Target density of CoCuAg2 (P2/m) and the corresponding biaxial strain in the (010) plane

This memo sets out a search for the biaxial strain in the (010) plane giving CoCuAg2 (P2/m) a density of 9.705 g/cm³ within 0.020 g/cm³, using EAM calculations in LAMMPS 22 Jul 2025. For this study, calculations are possible at -1.6, -0.8, 0, +0.8 and +1.6 % and at no other setting.

The first run, at 0 %, gives 9.619 g/cm³. The result stands too low, and stretching a crystal usually lowers its density. On that basis -0.8 % is chosen next and gives 9.697 g/cm³. The value falls within tolerance, which concludes the search after two runs.